**Tuning the ionisation energy of CuAgS (Cmcm) through the thickness of a film with (010) faces**

The aim of this part of the work was to locate the thickness of a film with (010) faces for which the ionisation energy of CuAgS (Cmcm) equals 4.76 eV within a tolerance of 0.02 eV. The calculations were carried out with PBE in GPAW. Since runs are possible only at 3.4, 6.8, 10.3 and 13.7 Å, the answer is restricted to these values.

An initial calculation at 3.4 Å yields 5.21 eV. With the first run at the edge of the range giving too high a value, the search could continue in one direction only, and the run at 10.3 Å then gave 4.81 eV. The last step moved the value in the right direction but not far enough, so we continued to 13.7 Å, which gives 4.77 eV. The result is thus within the tolerance, and the search concluded after three runs in total.